# Matching a target maximum zone-centre phonon frequency without LO shift in GaAlP2 (P3m1) by varying the biaxial strain in the (0001) plane

For GaAlP2 (P3m1), the aim is a maximum zone-centre phonon frequency without LO shift of 427.22 cm⁻¹ within 2.00 cm⁻¹. The biaxial strain in the (0001) plane is varied, and each setting is calculated with PBEsol in VASP 6.6.1. We were able to run the calculations at -2, -1, 0, +1 and +2 %, and at no other settings.

Starting at 0 %, we obtain 436.15 cm⁻¹. This is too high, and a single run does not show which way to go. A second run at +2 % gives 417.35 cm⁻¹.

Drawing a straight line through the two most recent points gives roughly +0.9 % for the target. The closest setting we can use is +1 %, and it yields 427.11 cm⁻¹. This lies within the tolerance, which completes the search.

The complete set of runs, in order of execution, is given in the table that follows.

```json
[
  {"strain (%)": 0, "max. phonon at Γ, no LO shift (cm⁻¹)": 436.15},
  {"strain (%)": 2, "max. phonon at Γ, no LO shift (cm⁻¹)": 417.35},
  {"strain (%)": 1, "max. phonon at Γ, no LO shift (cm⁻¹)": 427.11}
]
```